Suppose we need TiWO5 (I4mm) with a volume per atom of 16.10 Å³, within 0.08 Å³. Which pressure achieves this? Calculations with PBE in the unnamed plane-wave code will tell. Calculations are available only at the following settings: 0, 3, 6, 9 and 12 GPa.

A first calculation at 0 GPa returns 17.67 Å³. Physics tells us that pressure lowers the volume per atom. With the current value too high, the search moves to 3 GPa, which gives 17.27 Å³. The linear estimate from the last two runs is about 11.8 GPa. Taking the nearest setting, 12 GPa, we find 16.12 Å³. Since this result is within the tolerance of the target, no further run is needed.